The question is which of 12 crystals with the rock-salt structure reaches a maximum zone-centre phonon frequency without LO shift of 121.10 cm⁻¹ within 10.00 cm⁻¹. Calculations with MACE-MPA-0 in MACE address one candidate at a time. Volume per atom from earlier calculations, by candidate:

```
candidate,volume per atom (Å³)
GdN,15.5
YbTe,31.8
CsF,28.3
CsCl,43.7
SnP,21.4
CsBr,49.4
CsI,58.1
YN,14.8
HfO,11.6
TaC,11.2
TaGe,17.9
AlN,8.3
```

Earlier results for crystals with the rock-salt structure show that those with a larger volume per atom mostly have a lower maximum zone-centre phonon frequency without LO shift. This guides the choice of candidates.

The search begins with TaGe, which gives 193.50 cm⁻¹. Too high. Next is CsF, with the larger volume per atom of 28.3 Å³, giving 103.63 cm⁻¹. From a straight line through the last two points, the target corresponds to a volume per atom of about 26.3 Å³. SnP, at 21.4 Å³, comes nearest among those left and yields 118.18 cm⁻¹. With a target of 121.10 cm⁻¹, this crystal meets the criterion, and no further crystals are needed.